Among 9 crystals that contain gallium, we search for a formation energy of -0.8750 eV/atom, with a tolerance of 0.0300 eV/atom. The formation energy is calculated for one candidate after another, with r2SCAN in the unnamed code.

Earlier calculations give the volume per atom for each candidate. They are listed in the table below.

```
candidate    structure  volume per atom (Å³)
NbGaCu4O8        I-4m2                 11.39
GaIn2AsP2           Cm                 24.68
Ga2AsN              Cm                 16.21
Ga6As5N           P31m                 20.37
AlGaIn2SeS5         P1                 20.48
Ga3SbAs2          P3m1                 24.78
Ti2GaNi2P          R3m                 14.26
GaCuTe2       I4_1/amd                 22.63
Ga3In5Au4        P-43m                 22.11
```

I used a trend from earlier results for crystals that contain gallium. In these, a larger volume per atom mostly comes with a higher formation energy. The first candidate is GaCuTe2. Its formation energy comes out as -0.0894 eV/atom. This is too high. So we pick a crystal with a smaller volume per atom: Ti2GaNi2P, with 14.26 Å³. It gives -0.7914 eV/atom. That value is too high. We move to a smaller volume per atom and take NbGaCu4O8, whose volume per atom is 11.39 Å³. The result is -1.4380 eV/atom. After three runs, the search did not find the wanted crystal. Its volume per atom should lie between 11.39 Å³ and 14.26 Å³, given the search rule and the results so far. We have no untried candidate with a volume per atom in that range. Of the crystals we tried, Ti2GaNi2P came closest, with -0.7914 eV/atom.